I search for the biaxial strain in the (001) plane that gives CaMgSi2O6 (C2/c) a strain normal to the plane of 0.715 % (tolerance 0.100 %), calculating with LDA in VASP. The settings available to me are -2, -1, +1 and +2 %, and no others.

Starting point: +2 %, giving -0.795 %.

The value so far is too low. Since a crystal that is stretched in a plane usually gets thinner across it, I moved to -1 %, which gives 0.477 %.

Drawing a straight line through the last two results, I expect the target near -1.6 %. I run the closest setting, -2 %, and get 0.997 %.

Neither -2 % nor -1 % gets within the tolerance of the target, although 0.715 % lies between their results and no setting lies between them. I record -1 % as closest, at 0.477 %. By linear interpolation, 0.715 % would be reached at about -1.5 %.